### Which of the crystals of two elements has the wanted density

To find which of 14 crystals of two elements comes within 0.30 g/cm³ of a density of 5.62 g/cm³, I ran r2SCAN in VASP for one candidate at a time.

The mean atomic mass of each candidate is already known and is listed below.

```
candidate	mean atomic mass (u)
TiBr2 (fluorite)	69
CdAg3 (Cu3Au type)	109
RbN2 (I4/mmm)	38
Ge9Sn (Imm2)	77
Ga4Cl7 (R-3m)	48
TiS2 (rutile)	37
Sn3As2 (Pn-3m)	101
V3Sn (Pm-3n)	68
In3Ag (Cmmm)	113
MoGe (P2_13)	84
CoRu7 (P-6m2)	96
Ca2Sn (Pnma)	66
CuSn3 (Cu3Au type)	105
WS2 (P4_2/mnm)	83
```

Earlier results for crystals of two elements point to a rule that holds for most of them: a higher mean atomic mass goes with a higher density. The candidates were picked on that basis. For Ga4Cl7, the first candidate, the result is 2.94 g/cm³. That is too low, so the next candidate has a higher mean atomic mass: TiBr2, at 69 u. It gives 4.61 g/cm³. A straight line through the last two results puts the target at a mean atomic mass of about 82 u. Of those left, WS2 comes nearest (83 u), and it gives 7.45 g/cm³. The linear estimate from the last two results is a mean atomic mass of about 74 u. The closest remaining candidate is Ge9Sn, at 77 u, giving 5.35 g/cm³. So this crystal is the one that was wanted, and no further candidates need to be checked.